This search targets a density of 6.342 g/cm³ (within 0.020 g/cm³) for WO3 (P6/mmm) by varying the biaxial strain in the (10-10) plane. All runs use SevenNet-0 in SevenNet 0.13.0. Only the settings -3, -2, -1 and 0 % could be computed, so the answer has to be chosen from among them.

A first calculation at 0 % results in 6.131 g/cm³. At this point my result was too low. It is known that stretching a crystal usually lowers its density, so the next setting I chose was -2 %, and it yielded 6.340 g/cm³. This matches the target of 6.342 g/cm³ within the tolerance, so I stopped the search after two runs.